**Selecting from crystals that contain phosphorus by their band gaps**

Which of 13 crystals that contain phosphorus has a band gap of 1.02 eV, within 0.08 eV? To answer this, r2SCAN+D3(BJ) calculations are run in VASP 6.6.1 on one candidate after another. The crystal structures were not relaxed with the method used for the properties but, in a preceding step, with PBEsol.

For all candidates the mean atomic mass is available in advance, as shown below.

```
candidate,mean atomic mass (u)
Ga2Sb2As3P (Cm),80
Ga5As3P2 (Cm),64
Si3P4 (P31c),30
Li2PbAsP (P4mm),65
Mg4PNCl2 (I-4m2),27
AlIn7Sb5P3 (P3m1),96
CaZn2AsP (P2/m),55
BaGaCuP2 (I-4m2),67
ZnCd5BiAsP2 (Amm2),97
Ga2SbP (P-4m2),73
GaInAsP (R3m),73
AlGa3In4As4P4 (P1),70
AlP (zinc blende),29
```

For crystals that contain phosphorus, it is known from earlier results that the mean atomic mass and the band gap mostly move in opposite directions: those with a higher mean atomic mass tend to have a smaller band gap. This served as a guide in choosing.

The first calculation is made for Ga2SbP and gives 0.49 eV. This is too low, so a crystal with a lower mean atomic mass is tried next: CaZn2AsP, whose mean atomic mass is 55 u. It gives 0.00 eV. With CaZn2AsP, the result moved in the direction opposite to the one suggested by the mean atomic mass. The rule of thumb is thus only approximate, and the search proceeds. With the result too low, AlP is chosen next for its lower mean atomic mass of 29 u. It gives 1.92 eV. The value exceeds the target, and the search therefore moves to a higher mean atomic mass. For Si3P4, with a mean atomic mass of 30 u, the result is 0.99 eV. This crystal therefore meets the target of 1.02 eV, and no further candidates need to be examined.